At which biaxial strain in the (0001) plane does the mean nearest-neighbour distance of Al4Se3S (P3m1) reach 2.4333 Å, within 0.0030 Å? We answer this with MACE-MPA-0+D3(BJ) calculations in MACE 0.3.16. The search is limited to the settings -3, -1.5, 0, +1.5 and +3 %.

A first run at 0 % returns 2.4107 Å. Because stretching a crystal usually moves its atoms apart, a result that is too low points to +3 % as the next setting. That run gives 2.4383 Å.

Since the runs at 0 % and +3 % bracket the target, we try +1.5 % in between and obtain 2.4245 Å. The target of 2.4333 Å lies between the results for +1.5 % and +3 %, which are neighbouring settings, but neither result falls within the tolerance. The closest is +3 %, with 2.4383 Å. A straight line between the two results reaches the target at about +2.5 %.